The question here is at which pressure the volume per atom of NbBiO4 (I-4m2) reaches 14.78 Å³, within 0.09 Å³, and calculations with PBE in Quantum ESPRESSO are used to answer it. The calculations, however, can be carried out only at the settings 0, 5, 10, 15 and 20 GPa, and the answer must therefore be sought among these values.

We begin at 0 GPa, where the calculation gives 16.09 Å³. It is known that pressure lowers the volume per atom. With the current value too high, this fixes the side on which the search must continue, and the run with 10 GPa returned 15.12 Å³. A linear estimate from the last two results places the target at about 13.5 GPa, so the next run is made at 15 GPa, the closest setting available, and gives 14.73 Å³. This meets the target: at 15 GPa the result is 14.73 Å³, after three runs in all.